Using VASP 6.6.1 with PBE, a series of runs is made to locate the pressure at which the maximum zone-centre phonon frequency without LO shift of Ti2SnPbO6 (P4/mmm) matches 756.45 cm⁻¹ to within 4.00 cm⁻¹. The set of permitted settings is limited to 0, 3, 6 and 12 GPa, and any run must use one of these.

The first run, at 3 GPa, gives 698.20 cm⁻¹. This is below the target, and a single run does not show which way to move, so a second run is made at 6 GPa. It gives 717.83 cm⁻¹.

The last two points, joined by a straight line, meet the target at around 11.9 GPa. Taking the nearest available setting, 12 GPa, the result is 754.07 cm⁻¹. With this the target of 756.45 cm⁻¹ is met to within tolerance, and no further runs are needed.